At which share of Nb replaced by V does the lattice parameter b of TaNb3P4 (Cm) reach 3.3476 Å, within 0.0080 Å? We answer this with calculations using SevenNet-l3i5 in SevenNet. The available settings are 0, 33.3, 66.7 and 100 %, and runs can only be done at these values.

The calculation at 33.3 % comes first and gives 3.2790 Å. The result is too low, but a single run does not show which way to move. A second run at 0 % gives 3.3521 Å. This falls within the tolerance, so the search is finished. For exactly 3.3476 Å, interpolation between the runs gives a setting of about 2.0 %.